**GaSe (R3m): determination of the biaxial strain in the (0001) plane required for a specified maximum zone-centre phonon frequency without LO shift**

The task is to find the biaxial strain in the (0001) plane at which the maximum zone-centre phonon frequency without LO shift of GaSe (R3m) reaches 304.9 cm⁻¹, to within 0.7 cm⁻¹. Calculations with PBE+D3(BJ) in GPAW are used to answer it. Runs are limited to 0, +1, +2 and +3 %, and no intermediate settings are available.

Starting at +3 %, the value obtained is 296.1 cm⁻¹. The first result, taken at the end of the range, falls short of the target. That leaves settings on one side only, and +1 % is tried next, giving 305.1 cm⁻¹.

The result is within tolerance of the target of 304.9 cm⁻¹, and the search closes here. For exactly 304.9 cm⁻¹, interpolation between the runs gives a setting of about +1.04 %.